At which biaxial strain in the (0001) plane does the strain normal to the plane of Nb3SnPb2O9 (P-3m1) come to 2.6 %, to within 0.3 %? Calculations with r2SCAN in the unnamed code are used to answer this. Calculations are available only at the following settings: -1.6, -0.8, +0.8 and +1.6 %.

At +1.6 %, the initial calculation yields -2.5 %. So far the result is too low. It is known that a crystal that is stretched in a plane usually gets thinner across it. The search therefore moves to +0.8 %, which yields -1.3 %. Linear estimation from the two latest results suggests a setting of about -1.80 %. The nearest one available, -1.6 %, returns 2.8 %. This value meets the target of 2.6 % within the tolerance, which concludes the search.